This search goes through 12 crystals of the Cu3Au type for a maximum zone-centre phonon frequency without LO shift of 333.92 cm⁻¹, within 6.00 cm⁻¹. PBEsol calculations in VASP treat one candidate at a time. For every candidate the mean atomic mass is known in advance:

```
candidate	mean atomic mass (u)
Ni3Si	51.04
YSn3	111.26
TiPt3	158.28
CdAu3	175.83
TiZn3	61.00
FeAu3	161.69
NbCu3	70.89
CuAu3	163.61
EuPb3	193.39
Ni3Cu	59.91
ZrZn3	71.84
HfZn3	93.66
```

Earlier results for crystals of the Cu3Au type show that those with a higher mean atomic mass mostly have a lower maximum zone-centre phonon frequency without LO shift. This guides the choice of candidate. Starting with Ni3Cu gives 294.34 cm⁻¹. Below the target. Ni3Si has a lower mean atomic mass, 51.04 u, and gives 337.40 cm⁻¹. This crystal meets the target of 333.92 cm⁻¹, and the search ends after two runs.